Here we search 12 crystals of space group R-3 for one with a formation energy of −0.46 eV/atom, accepting a deviation of 0.10 eV/atom. The calculations, made one candidate at a time, use PBEsol in GPAW.

Earlier calculations have already given the mean nearest-neighbour distance of every candidate. These values are collected in the following table.

```
candidate  mean nearest-neighbour distance (Å)
IrRu3Se8                                2.4510
Al6Ag                                   2.8266
MgTiF6                                  1.8842
CdPtH6                                  1.6898
La3Ni2                                  2.7947
Pd2PtTe6                                2.6887
CoSnO3                                  2.0341
Mo6SbTe8                                2.7080
Li3SbS3                                 2.4767
Y2TeO6                                  1.9726
CaY2CrO6                                2.0146
BaSnB2O6                                1.5807
```

To choose among the candidates, we can draw on earlier results for crystals of space group R-3. In these, crystals with a larger mean nearest-neighbour distance mostly have a higher formation energy.

1. A first calculation is made for MgTiF6. The result is −3.47 eV/atom.
2. The result falls short of the target. Following the rule of thumb, we move to a larger mean nearest-neighbour distance and calculate Al6Ag, whose mean nearest-neighbour distance is 2.8266 Å. The result is −0.01 eV/atom.
3. If we draw a straight line through the last two results, we expect the target near a mean nearest-neighbour distance of 2.7040 Å. The closest remaining crystal is Mo6SbTe8 (2.7080 Å), which yields −0.19 eV/atom.
4. A straight line through the last two results places the target at a mean nearest-neighbour distance of about 2.5301 Å. Of the remaining candidates, Li3SbS3 comes nearest, with 2.4767 Å, and it gives −0.94 eV/atom.
5. The last two results define a straight line, which reaches the target at a mean nearest-neighbour distance of approximately 2.6247 Å. The remaining candidate nearest to this is Pd2PtTe6, with 2.6887 Å, and it gives −0.39 eV/atom.

This is the crystal we were looking for, and the search ends here after five runs.